## Search over pressure for a target minimum direct gap in GeC (wurtzite)

Sought here is the pressure that gives GeC (wurtzite) a minimum direct gap of 2.90 eV within 0.01 eV. The values come from WC in ABINIT 10.8.3. Relaxation of the structures had been done with PBEsol ahead of these runs. Runs are possible only at 0, 1.5, 3 and 4.5 GPa.

With 0 GPa as the starting point, the value is 2.79 eV. Starting from an extreme setting gave a value that was too low. That leaves settings on one side only, and 1.5 GPa comes next, with a result of 2.85 eV. From the last two results, a straight line suggests roughly 2.7 GPa. The nearest choice is 3 GPa, which gives 2.90 eV. The target of 2.90 eV is met within the tolerance, and the search is complete after three runs.